Using optB88-vdW in VASP, we searched among 10 crystals of three elements for one whose volume per atom is 34.316 Å³, allowing a deviation of 0.600 Å³, and calculated the candidates one by one.

Below, each candidate appears with its mean atomic mass, which was available from the outset.

```
candidate  structure  mean atomic mass (u)
Ca3PbO         Pm-3m                  68.7
Ga2PN          P-4m2                  46.1
RbCdSb        P4/nmm                 106.5
AlB2N3        Cmc2_1                  15.1
Ga2SeS         P-6m2                  62.6
Si4GeC3         P3m1                  27.6
VMoN2          P-6m2                  43.7
MnFeNi          P3m1                  56.5
KAl9Co2       P6/mmm                  33.3
HfTi2N3       I4/mmm                  52.7
```

Among crystals of three elements, a higher mean atomic mass has generally gone together with a larger volume per atom in earlier results, so the search was steered accordingly.

The search opened with Ca3PbO, which gave 22.546 Å³.

The result was too low. We therefore chose a candidate with a higher mean atomic mass, RbCdSb with 106.5 u, and obtained 34.355 Å³.

With this result the sought crystal had been found, and no further candidates were examined.